## Searching over the biaxial strain in the (0001) plane for a wanted volume per atom of Ba2Hf2P3Cl3 (P-6m2)

Which biaxial strain in the (0001) plane gives Ba2Hf2P3Cl3 (P-6m2) a volume per atom of 23.2 Å³? A result within 0.1 Å³ counts as a hit. Runs are made with PBEsol in GPAW. Settings in between cannot be run. The allowed settings are -4.5, -3, -1.5 and 0 %.

The first setting tried is 0 %. It yields 23.8 Å³. So far the result is too high. Since stretching a crystal usually gives it more volume, we move to -1.5 %. The result is 23.2 Å³. The value lies within the tolerance. We stop after two runs.